**Choosing the biaxial strain in the (001) plane for a desired volume per atom in K4AlCuF8 (C2/m)**

This section determines the biaxial strain in the (001) plane for which K4AlCuF8 (C2/m) attains a volume per atom of 16.05 Å³, to within 0.02 Å³, using PET-OMat-S calculations in UPET. For this question, the available settings are -3, -2, -1 and 0 %. Runs at any setting in between cannot be made.

The initial run is made at 0 % and gives 16.38 Å³. Stretching a crystal usually gives it more volume, as is known from physics. With the current value too high, this fixes the side on which the next setting lies, and -1 % was therefore run. Its result was 16.20 Å³.

Drawing a straight line through the last two runs places the target near -1.8 %. The closest setting that can be used is -2 %, and there the result is 16.04 Å³. This result lies close enough to the target, so no further runs are needed.